**Search over strain along [001] under uniaxial stress for a target volume per atom in V3Co (Pm-3n)**

For V3Co (Pm-3n) we set out to find the strain along [001] under uniaxial stress at which its volume per atom reaches 11.90 Å³, within 0.01 Å³, by calculation with PET-OMAD-S in UPET 0.3.1. The set of settings we were able to run comprises -3, -2, -1 and 0 % and nothing else.

The search opened with a run at 0 %, which gave 12.07 Å³. The value obtained so far was too high, and since stretching a crystal usually gives it more volume, the search moved to -2 %, which gave 11.96 Å³. A linear estimate from the latest two points places the target at roughly -3.1 %, and the run at the nearest setting, -3 %, returned 11.90 Å³. Since this is within the tolerance, the search was complete.